Which of 11 crystals that contain silicon has an elastic constant C11 of 102 GPa, within 9 GPa? The elastic constant C11 is calculated for one candidate at a time with PBE in CP2K 2026.2. Earlier calculations give the formation energy of each candidate, as listed below.

| candidate | structure | formation energy (eV/atom) |
|---|---|---|
| HfPtSi | half-Heusler | -1.080 |
| TiNiSi2 | P4/mmm | -0.477 |
| SiGe7Sn2 | R3m | 0.065 |
| TiNiSi | half-Heusler | -0.760 |
| HfNiSi | half-Heusler | -0.819 |
| CoSi | P2_13 | -0.517 |
| Hf2SiC | P4/mmm | -0.440 |
| SiGe2Pb | P-4m2 | 0.212 |
| La2Si2O7 | Fd-3m | -2.761 |
| ZrHfTiSiO8 | I-4m2 | -3.151 |
| RuSi | P2_13 | -0.585 |

The choice is guided by a trend seen in earlier results for crystals that contain silicon: those with a higher formation energy mostly show a lower elastic constant C11.

Starting with Hf2SiC, the elastic constant C11 comes out at 289 GPa. That is too high, so a crystal with a higher formation energy comes next: SiGe2Pb, whose formation energy is 0.212 eV/atom. It gives 92 GPa. Joining the last two results with a straight line points to a formation energy of roughly 0.179 eV/atom. Of those left, SiGe7Sn2, at 0.065 eV/atom, is nearest. It gives 105 GPa. That matches the target of 102 GPa, and the search stops with this crystal.